# Finding the pressure at which ZrTaSiC (R3m) reaches a target mean nearest-neighbour distance

The question addressed is which pressure gives ZrTaSiC (R3m) a mean nearest-neighbour distance of 2.3043 Å to within 0.0030 Å. The answer comes from a series of PBE calculations in VASP 6.6.1. Calculations are limited to a fixed set of settings, namely 0, 4, 8 and 16 GPa.

At 0 GPa, the starting point, the result is 2.3563 Å.

The value obtained so far is too high. Because pressure usually brings the atoms closer together, the search moves to 8 GPa, which gives 2.3293 Å.

From the last two points, a linear estimate places the target at roughly 15.4 GPa. The run at 16 GPa, the closest setting on offer, returns 2.3061 Å.

The target is met at 16 GPa, with 2.3061 Å, and the workflow finishes after three runs.